To determine the uniaxial strain along z that gives AlN (zinc blende) a shortest interatomic distance of 1.886 Å (within 0.001 Å), I performed calculations with r2SCAN in the unnamed plane-wave code. The available data are limited to the settings -2.5, -1, -0.5 and 0 %.

At 0 %, the starting point, the result is 1.892 Å. The search has so far produced a value that is too high. As stretching a crystal usually moves its atoms apart, the setting to try next is -1 %. Its result is 1.886 Å. The search ends at -1 % with 1.886 Å, within tolerance of the target, after two runs.